Search over pressure for a target band gap of TeSO6 (R-3)

The band gap of TeSO6 (R-3) should reach 1.829 eV within 0.008 eV. The pressure is varied to find the point. Method: LDA, program: GPAW. The choice is limited to 0, 1.5, 3 and 4.5 GPa. Runs at other settings are not possible.

Run 1, at 0 GPa: 1.674 eV. An extreme setting was used for the first run. The value it gave was too low. The search can only move one way from there. 3 GPa came next. It gave 1.780 eV. By a straight line through the last two results, the target lies near 4.4 GPa. 4.5 GPa is the closest setting available. It yields 1.824 eV. This is close enough. The search is complete after three runs.